### Looking through crystals of two elements for a given minimum optical phonon frequency

Which of 11 crystals of two elements has a minimum optical phonon frequency of 223.42 cm⁻¹, within 8.00 cm⁻¹? To find out, the minimum optical phonon frequency is calculated with PBEsol in GPAW 26.7.0 for one candidate at a time.

The following table gives the volume per atom for each candidate. All values come from earlier calculations.

```
candidate     structure  volume per atom (Å³)
Ta2Co      antifluorite                 16.93
NbMo3              Cmmm                 15.78
HgF2           fluorite                 14.23
SnC                Pnnm                 16.13
Na3Sb          P6_3/mmc                 28.79
MgPd             P4/mmm                 15.50
NbB2             P6/mmm                  9.06
Ta2Mo             P-3m1                 16.81
TiGe3            I4/mmm                 16.51
GaN            wurtzite                 11.83
IrSi              P2_13                 13.22
```

Earlier results for crystals of two elements show that those with a larger volume per atom mostly have a lower minimum optical phonon frequency. We use this to guide the choice among the candidates.

The first candidate is Na3Sb. Its minimum optical phonon frequency is 44.77 cm⁻¹.

Too low. Following the rule of thumb, we move to a smaller volume per atom and calculate Ta2Mo (16.81 Å³), which gives 122.15 cm⁻¹.

We are below the target, so a crystal with a smaller volume per atom comes next. For GaN, with 11.83 Å³, the value is 132.88 cm⁻¹.

Since the value is too low, we choose NbB2, which has a smaller volume per atom of 9.06 Å³. The calculation yields 436.23 cm⁻¹.

The outcome of this search is negative. Judging from the values already obtained and from the rule that guided the choice of candidates, the crystal sought would have a volume per atom somewhere between 9.06 Å³ and 11.83 Å³. Among the candidates not yet tried, there is none in this range. The closest value we obtained was 132.88 cm⁻¹, for GaN.